The aim is to find the pressure at which AlB2N3 (P-6m2) has a lattice parameter a of 2.667 Å, within 0.001 Å. The runs were made with PBEsol+D3(BJ) in VASP. Runs are possible at 0, 2, 4 and 6 GPa, and not at any setting in between.

At 0 GPa, the first run yields 2.686 Å. It is known that pressure usually shortens the lattice parameters. As the value obtained so far is too high, the search moves to 4 GPa, and the result there is 2.667 Å. This meets the target of 2.667 Å within the tolerance, and no further runs are needed.